Target: a band gap of 3.6 eV, within 0.1 eV. Candidates: 10 crystals of space group P1 that contain oxygen. Method: PBEsol in ABINIT, one candidate per run. For each candidate, the known mean atomic mass is given below.

| candidate | mean atomic mass (u) |
|---|---|
| Sc2Al4GaInO12 | 29 |
| Cs2BiSbO4 | 83 |
| Li4Ge3SnN4O4 | 30 |
| ScAlGa4In2O12 | 39 |
| SiO2 | 20 |
| KNaGa2O4 | 33 |
| Y2TaNbO8 | 48 |
| ZrSiGe2O8 | 33 |
| Li4GeSn3N4O4 | 36 |
| Sc2TaNbO8 | 41 |

For crystals of space group P1 that contain oxygen, mean atomic mass and band gap mostly move in opposite directions in earlier results. A higher mean atomic mass therefore suggests a smaller band gap.

We start with Li4Ge3SnN4O4. It gives 2.8 eV. Since the value is too low, we try SiO2. Its mean atomic mass of 20 u is lower. The result is 5.8 eV. A straight line through the last two results puts the target at a mean atomic mass of about 27 u. Of the remaining candidates, Sc2Al4GaInO12 comes nearest, at 29 u. It gives 3.6 eV. This crystal matches the target of 3.6 eV. No further candidates are needed.